GaIn3Te2Se2 (F222): finding the right strain along [001] under uniaxial stress for a target transverse strain

Here's the question. At what strain along [001] under uniaxial stress does the transverse strain of GaIn3Te2Se2 (F222) reach 0.34 %, within 0.04 %? We answer it with PET-MAD-S 1.6 calculations in UPET 0.3.1. Runs are possible at -2, -1, +1 and +2 %. That's the full list.

First run: +2 %. Result: -0.35 %. The last value was too low. We know a crystal that is stretched in one direction usually shrinks across it. That tells us the side to search. +1 % is next, and it gives -0.18 %.

Draw a straight line through the last two runs. It hits the target at about -2.1 %. The nearest setting we can use is -2 %. There we get 0.36 %. This one is within the tolerance. So we are finished. It took three runs.